To find which of 12 crystals that contain hydrogen reaches a volume per atom of 31.903 Å³ within 0.900 Å³, the candidates are calculated one by one with optB88-vdW in CP2K 2026.2. The mean atomic mass is already known for every candidate and is listed below.

```
candidate	structure	mean atomic mass (u)
CsH	rock salt	66.96
CdH2O2	P-3m1	29.28
CsRb3H4	Pm-3m	49.17
LaH2	fluorite	46.98
KH	rock salt	20.05
Cs3RbH4	Pm-3m	61.03
CuH	wurtzite	32.28
NaH	rock salt	12.00
YH2	fluorite	30.31
Li2PtH6	Fm-3m	23.89
NaHF2	R-3m	15.50
LiH	rock salt	3.97
```

Within crystals that contain hydrogen, earlier results show that the volume per atom is mostly larger where the mean atomic mass is higher. This tendency guides the selection.

First, LaH2 is calculated, giving a volume per atom of 15.034 Å³. With the value too low, CsH follows, having a higher mean atomic mass of 66.96 u. It gives 31.921 Å³. At 31.921 Å³, the result for CsH meets the target. In all, two runs were needed.